Single layers: screening for a target electron affinity

Among 10 single layers, a crystal with an electron affinity of 3.98 eV is sought, within a tolerance of 0.06 eV. Each candidate is calculated in turn, with HSE06 in VASP 6.6.1. The structures used here are those obtained from a relaxation with PBEsol. The candidates and their band gap, as obtained in earlier calculations, are as follows.

```
candidate  band gap (eV)
CaCdCl4              5.7
Tl2O                 1.4
ZnGa2S4              2.4
CrGaS2I2             1.6
KF                   6.6
NbI2O                1.9
ZrSnSe3S             0.4
BiSbCl6              3.7
NiI2                 2.3
BiBrO                3.4
```

For single layers, previous results indicate that the electron affinity is mostly smaller when the band gap is larger. This is used to order the candidates.

The search began with ZnGa2S4. Its electron affinity came out as 3.44 eV.

Too low. Following the rule of thumb, CrGaS2I2 was chosen next for its smaller band gap of 1.6 eV, and it gave 4.68 eV.

A linear estimate from the last two results placed the target at a band gap of about 2.1 eV. The nearest candidate left was NiI2 (2.3 eV), which gave 3.89 eV.

Drawing a straight line through the previous two results pointed to a band gap of about 2.2 eV. Among those left, NbI2O (1.9 eV) was closest. Its result was 4.02 eV.

This identifies the crystal in question, and no further candidates were examined.